At which biaxial strain in the (001) plane does the band gap of RbLiTa2O6 (Amm2) reach 2.66 eV, within 0.01 eV? This is answered here by calculations with PBE in ABINIT. The data set covers the settings -3, -2, -1 and 0 % and no others.

Run one is made at 0 %. It gives 2.53 eV. Run one used an extreme setting and fell short of the target. With only one direction left to try, -1 % came next and gave 2.57 eV. From the last two runs, a linear estimate places the target at roughly -3.3 %. The next run is at -3 %, the closest available setting, and yields 2.66 eV. With 2.66 eV at -3 %, the target is met, and we stop after three runs.